### Finding the pressure that gives BaHfTi2O7 (Imma) a wanted band gap

At which pressure does the band gap of BaHfTi2O7 (Imma) reach 3.121 eV, within 0.004 eV? This is answered with r2SCAN calculations in the unnamed code. The calculations are limited to 0, 4, 8, 12 and 16 GPa, and no other settings are possible.

Starting at 12 GPa, the value comes out as 3.110 eV. The result lies below the target. To find the direction, a second point is calculated at 4 GPa. It gives 3.046 eV. The value moved further from the target, so the next setting, 16 GPa, lies on the other side. It gives 3.121 eV. This is within the tolerance, so the search stops here.

The table below lists all runs described above, in the order in which they were made.

| pressure (GPa) | band gap (eV) |
|---|---|
| 12 | 3.110 |
| 4 | 3.046 |
| 16 | 3.121 |